The workflow varies the pressure for Ba3SrNb2O9 (P6_3/mmc). It stops when the calculated volume per atom is within 0.05 Å³ of 16.53 Å³. All runs use CHGNet 0.3.0 in the chgnet package. The available settings are limited to 0, 2, 4 and 6 GPa.

A first calculation is made at 0 GPa. It returns 17.28 Å³. The current value is too high. It is known that pressure lowers the volume per atom. The search therefore moves to 4 GPa, which gives 16.52 Å³. The result matches the target of 16.53 Å³ within the tolerance. No further runs are needed.